Target: a substitution energy of 0.90 eV, within 0.08 eV, from a pool of 12 tellurium-doped crystals that contain phosphorus. Each run covers one candidate, using PET-OMat-S in UPET.

Earlier calculations give the distance to the site's neighbours of each candidate, listed below.

| candidate | crystal structure | defect | mean distance to neighbours (Å) |
|---|---|---|---|
| TaNbMoP3 | R3 | Te-doped, cell of 24 atoms | 2.669 |
| AlP | zinc blende | Te-doped, cell of 32 atoms | 2.674 |
| GaP | zinc blende | Te-doped, cell of 32 atoms | 2.682 |
| Ga3SbAsP | P3m1 | Te-doped, cell of 24 atoms | 2.722 |
| In2SbP | P3m1 | Te-doped, +0.5% biaxial strain in the (0001) plane, cell of 36 atoms | 2.896 |
| AlIn5As2P4 | P3m1 | Te-doped, cell of 48 atoms | 2.869 |
| Na2Re2AsP | P4mm | Te-doped, +3% biaxial strain in the (001) plane, cell of 24 atoms | 2.667 |
| Y2PCl3 | P4/mmm | Te-doped, cell of 24 atoms | 3.015 |
| Mg3P2 | Ia-3 | Te-doped, cell of 40 atoms | 2.884 |
| AlGa2As2P | P3m1 | Te-doped, cell of 24 atoms | 2.696 |
| Pd8PI | P-4 | Te-doped, cell of 40 atoms | 2.586 |
| Al4SbAsP2 | R3m | Te-doped, cell of 32 atoms | 2.692 |

The choice is guided by earlier results for tellurium-doped crystals that contain phosphorus: where the distance to the site's neighbours is larger, the substitution energy is mostly lower. For Te-doped Pd8PI, the first candidate, the result is 1.50 eV. Above target, so we choose a larger distance to the site's neighbours. Te-doped Na2Re2AsP (2.667 Å) gives 1.29 eV. The value lies above the target. Next is Te-doped Ga3SbAsP, whose distance to the site's neighbours of 2.722 Å is larger, and it gives -0.21 eV. The linear estimate from the last two results is a distance to the site's neighbours of about 2.681 Å. Te-doped GaP, with 2.682 Å, is nearest among those left and gives 0.71 eV. A straight line through the last two results puts the target at a distance to the site's neighbours of about 2.674 Å. Of the candidates left, Te-doped AlP comes nearest with 2.674 Å, and it gives 0.88 eV. This crystal is the one sought, so the search ends after five runs.